# Finding the biaxial strain in the (010) plane that gives ZrHf2TiO8 (Cmmm) a chosen in-plane stress

For ZrHf2TiO8 (Cmmm), we look for the biaxial strain in the (010) plane that brings the in-plane stress to -13.9 GPa, allowing a tolerance of 1.0 GPa. Each run is a PET-OMat-S calculation in UPET. Keep in mind that runs are possible at -2.4, -1.2, +1.2 and +2.4 % and at no other settings.

We start with -1.2 % and obtain -6.7 GPa.

We know that more stretching needs more tensile stress. With the current value too high, this points to -2.4 % as the next setting, and the run there gives -14.2 GPa.

That lies close enough to the target of -13.9 GPa, and the search is complete after two runs.